**Screening films that contain iodine for a target work function**

Which of 12 films that contain iodine reaches a work function of 4.321 eV within 0.080 eV? We answer this by calculating each candidate in turn with PBEsol in VASP. Each candidate already has a calculated mean nearest-neighbour distance, shown in the table.

```
candidate         crystal structure                   film  mean nearest-neighbour distance (Å)
InAg2IN2(100)                 I-4m2                  6.4 Å                               2.2915
La2Ni2I(11-20)                P-6m2                  8.1 Å                               2.6979
SbTe2I(001)                    Pmma                 11.3 Å                               2.9040
YTi2S4I(101)                 P4/mmm                  4.1 Å                               2.3928
Au4IN(100)                    I-4m2                 10.8 Å                               2.1807
FeBiI(100)                   Pmn2_1                  5.6 Å                               2.5160
SrZrPI(11-20)                   R3m                  4.0 Å                               2.7081
Al2Sn2IBrN4(100)                  –  7 Å, I at the surface                               2.0212
CoNiSbI(11-20)                 P3m1                  3.9 Å                               2.4818
Y3Si2I(11-20)                 P-3m1                  6.2 Å                               2.8391
Cu2IN(100)                       C2                  9.4 Å                               1.9830
ScCu2IN2(11-20)               P-6m2                  8.1 Å                               2.0804
```

Earlier results for films that contain iodine show that those with a larger mean nearest-neighbour distance mostly have a smaller work function. This guides the choice of candidates.

1. The first candidate is Au4IN(100), and its work function comes out as 4.406 eV.
2. Too high. The next candidate, InAg2IN2(100), has a larger mean nearest-neighbour distance (2.2915 Å) and yields 4.918 eV.
3. InAg2IN2(100) breaks the rule of thumb, since its result moves away from the target. Other factors besides the mean nearest-neighbour distance matter, so the search continues. Since the value lies above the target, we choose a larger mean nearest-neighbour distance and calculate FeBiI(100) (2.5160 Å), which gives 4.259 eV.

The search therefore ends with this crystal after three runs.